**Selecting from crystals that contain silicon by mean nearest-neighbour distance**

With r2SCAN in the unnamed plane-wave code, the mean nearest-neighbour distance of 12 crystals that contain silicon is calculated in turn to find one within 0.03 Å of 2.40 Å.

The table lists the known mean atomic mass of every candidate.

| candidate | mean atomic mass (u) |
|---|---|
| SiGe3N4O2 (P1) | 33 |
| SiGe2 (P-3m1) | 58 |
| CoNiPtSi3 (R3m) | 66 |
| Nb2NiSi2 (Immm) | 60 |
| Hf3SiGe2Sn2O16 (Pmm2) | 50 |
| TiSiGe (Fdd2) | 50 |
| NbV3Si4 (Pmmm) | 45 |
| RuSi (Pnma) | 65 |
| TiTaSi (P3m1) | 86 |
| HfPtSi (Pnma) | 134 |
| Sc2Pt3Si2 (Pbam) | 104 |
| TaW2Si6 (C2/m) | 80 |

Earlier results for crystals that contain silicon show that those with a higher mean atomic mass mostly have a larger mean nearest-neighbour distance. This guides the choice.

1. The search starts with HfPtSi: 2.56 Å.
2. This is above the target. A candidate with a lower mean atomic mass should help, and Sc2Pt3Si2 has one, at 104 u. Its result is 2.53 Å.
3. This is more than the target, which points toward a lower mean atomic mass. TiTaSi, with 86 u, gives 2.69 Å.
4. The result for TiTaSi moved away from the target, against the rule of thumb, so the mean atomic mass is not all that counts. The search goes on. As the value was above the target, Nb2NiSi2 was calculated next, having a lower mean atomic mass, 60 u. It gave 2.42 Å.

The search therefore ends here with the crystal sought.